We searched for the strain along [1-100] under uniaxial stress at which the volume per atom of SiO2 (P6_222) equals 13.004 Å³ to within 0.007 Å³. All runs used non-SCC DFTB as implemented in DFTB+ 25.1. The calculations are limited to -0.75, 0, +0.75 and +1.5 %.

The starting point was 0 %, which gave 13.018 Å³. So far the result is too high. It is known that stretching a crystal usually gives it more volume. The search therefore moves to −0.75 %. There the value is 12.984 Å³. No available setting meets the tolerance. The results for −0.75 % and 0 %, two adjacent settings, lie on either side of 13.004 Å³. The better of these is 0 %, giving 13.018 Å³. Interpolating linearly between them, the target would be reached at about −0.31 %.